### A search over strain along [1-100] under uniaxial stress for the wanted mean nearest-neighbour distance of AlGa2InO6 (R3)

The goal is a mean nearest-neighbour distance of 1.9132 Å for AlGa2InO6 (R3), within 0.0006 Å. We look for the strain along [1-100] under uniaxial stress that gives it. The runs use LDA in VASP. Nothing between the listed points is computed. The available settings are -2.25, -1.5, -0.75 and 0 %.

At 0 %, the first run gives 1.9211 Å. Right now we are too high. From physics, stretching a crystal usually moves its atoms apart. So the next run should use -1.5 %. That run gives 1.9136 Å. That is close enough to the target. The search took two runs.